Matching a desired effective electron mass within a set of crystals that contain cadmium

The task is to pick, from 11 crystals that contain cadmium, a crystal with an effective electron mass of 0.341 mₑ within 0.010 mₑ. We calculate the effective electron mass with mBJ in VASP 6.6.1, one candidate at a time. All structures were first relaxed with r2SCAN and then used as they were. Earlier calculations provide the minimum direct gap of each candidate, and we list these values here.

```
candidate   structure  minimum direct gap (eV)
YInCd2O5     P6_3/mmc                    2.695
Zn4CdS5          P3m1                    2.811
InCdAsS           R3m                    1.196
MgZn4CdO6          Cm                    2.392
MgZn2CdO4         R3m                    1.950
CdSnO3           Pnma                    2.774
Cd2TeSe         P-4m2                    1.625
Li2CdSnS4      Pmn2_1                    3.158
Mg4ZnCdO6          Pm                    4.314
ZnCdTe2          P3m1                    1.868
Mg2Zn2CdO5        R3m                    1.980
```

Since earlier results for crystals that contain cadmium show that a larger minimum direct gap mostly goes with a larger effective electron mass, this trend serves as a guide in the search. For InCdAsS, the first candidate, the result is 0.117 mₑ. That falls short, so a crystal with a larger minimum direct gap is next. For YInCd2O5, with a minimum direct gap of 2.695 eV, we find 0.413 mₑ. Following a straight line through the previous two results leads to a minimum direct gap of about 2.330 eV, so the next candidate is MgZn4CdO6, at 2.392 eV. It gives 0.345 mₑ. This is the crystal we wanted, and the search ended after three runs.